## How the density of AlGa7P8 (P3m1) depends on biaxial strain in the (0001) plane: status of the search

I am looking for the biaxial strain in the (0001) plane at which the density of AlGa7P8 (P3m1) comes to 4.059 g/cm³ (within 0.010 g/cm³), using PBEsol in VASP. I have set up calculations at -3, -2, -1 and 0 % only. Settings between these values are not possible.

I started at -1 %, which gives 3.999 g/cm³.

The value so far was too low. Since stretching a crystal usually lowers its density, I moved to -3 %, on the side this points to, and obtained 4.129 g/cm³.

A straight line through the last two runs reaches the target at about -1.9 %. The nearest available setting is -2 %, which gives 4.063 g/cm³.

Since this is within the tolerance, no further runs were needed.